## Selecting from crystals that contain tantalum by band gap

This search looks for a crystal with a band gap of 2.959 eV, within 0.200 eV, among 11 crystals that contain tantalum. The band gap is calculated with RPBE in Quantum ESPRESSO 7.5, one candidate at a time. The calculations start from structures that had already been relaxed with PBE. The search uses the known mean atomic mass of each candidate, given below.

```
candidate,mean atomic mass (u)
YTaO4 (P2_1/c),55.6
RbTaCuN2 (P-4m2),71.6
TaPb2BiO6 (Fm-3m),90.0
Hf2TaNbC2N2 (R3m),85.4
NaLiTaNbO6 (C2),40.0
TaNbC2 (P-6),74.5
ScTiTaO6 (P4_2nm),41.1
Ta2NbVO10 (Amm2),47.6
TaW (P2/m),182.4
TaPb2BiO6 (R-3),90.0
ScTaO4 (I-4m2),48.3
```

Earlier results cover crystals that contain tantalum. They show that a higher mean atomic mass mostly comes with a smaller band gap. The workflow uses this to pick candidates.

The search begins with TaNbC2, which gives a band gap of 0.000 eV. This result is too low. The next candidate therefore has a lower mean atomic mass. It is NaLiTaNbO6, with a mean atomic mass of 40.0 u. Its result is 3.915 eV. Fitting a straight line to the last two results gives a mean atomic mass of about 48.4 u. Of the candidates left, ScTaO4 is closest, with 48.3 u. It yields 2.849 eV. This crystal is the one that was looked for. The search ends here.